Target: a density of 10.938 g/cm³ for HfNiSn (half-Heusler), within 0.040 g/cm³. The pressure is varied in PW91 runs with GPAW. Runs are possible only at 0, 4, 8 and 12 GPa.

The search starts at 0 GPa, which gives 10.344 g/cm³. Pressure raises the density. With the current value too low, the next setting is 4 GPa, which yields 10.651 g/cm³.

Drawing a straight line through the last two results puts the target near 7.7 GPa. The closest available setting is 8 GPa, which gives 10.930 g/cm³. This meets the target of 10.938 g/cm³ within tolerance, and no further runs are needed.

In order of execution, the runs described above were:

| pressure (GPa) | density (g/cm³) |
|---|---|
| 0 | 10.344 |
| 4 | 10.651 |
| 8 | 10.930 |